This search determines the pressure that brings the minimum direct gap of RbPbCl3 (cubic perovskite) to 2.06 eV (tolerance 0.01 eV). Each run is a vdW-DF2 calculation in SIESTA. The structures had been relaxed with r2SCAN before these calculations. Runs are available only at 0, 0.5, 1 and 2 GPa.

A first calculation at 0 GPa yields 2.20 eV.

A run at one limit of the range gave a value that is too high. The search can only move inward from there. Next comes 0.5 GPa, with a result of 2.13 eV.

The last two results, joined by a straight line, point to about 1.00 GPa. We run the nearest available setting, 1 GPa, and obtain 2.06 eV.

The result matches the target of 2.06 eV within the tolerance, so the search stops after three runs.

The table below lists all runs described above in the order in which they were made.

```
pressure (GPa),minimum direct gap (eV)
0,2.20
0.5,2.13
1,2.06
```